The minimum direct gap of SiC (P6_3mc) as a function of strain along [1-100] under uniaxial stress

At which strain along [1-100] under uniaxial stress does SiC (P6_3mc) have a minimum direct gap of 3.13 eV, within 0.01 eV? Calculations with PBEsol in GPAW 26.7.0 provide the answer. Runs exist for 0, +0.8, +1.6 and +2.4 % and for no other settings, so the question has to be answered on this grid.

We start at +1.6 % and obtain 3.17 eV. Too high, then. To learn which way to go, a second run is made at 0 %, and it gives 3.23 eV.

From a straight line through the two latest points, the target should lie near +2.67 %. The closest setting available, +2.4 %, yields 3.14 eV. This agrees with the target within the tolerance, which concludes the search.

For reference, the runs described in this section are gathered below, listed in the order in which they were performed.

```
strain (%)  minimum direct gap (eV)
1.6                            3.17
0                              3.23
2.4                            3.14
```